Among 12 crystals that contain sulfur, we search for a band gap of 2.343 eV, with a tolerance of 0.060 eV. The band gap is calculated for one candidate after another, with PBE0@PBE in GPAW 26.7.0. The structures used here come from an earlier relaxation with PBE+D3(BJ). We already know the mean atomic mass for all candidates. The table shows these values.

| candidate | structure | mean atomic mass (u) |
|---|---|---|
| Bi3SbS6 | R-3m | 94.1 |
| WMo3Se3S5 | Pm | 72.4 |
| Sb2Te2S | R3m | 106.2 |
| ZrHf2S6 | R-3 | 71.2 |
| GaIn3S4 | P3m1 | 67.8 |
| Al4Se3S | Pm | 47.1 |
| Bi2Sb2TeSe4S | Pm | 113.7 |
| BiSbS3 | R3m | 85.4 |
| ZrHfS6 | Pm | 57.8 |
| W4SeS7 | Pm | 86.6 |
| W4SeS7 | P3m1 | 86.6 |
| PtSn2Se4S2 | Cm | 90.3 |

I used a trend from earlier results for crystals that contain sulfur. In these, a higher mean atomic mass mostly comes with a smaller band gap.

First we calculate Sb2Te2S. It gives 1.086 eV.

The result is below the target. The next candidate should have a lower mean atomic mass. We choose GaIn3S4, at 67.8 u. It gives 2.289 eV.

The value is close enough to 2.343 eV. This crystal is the answer.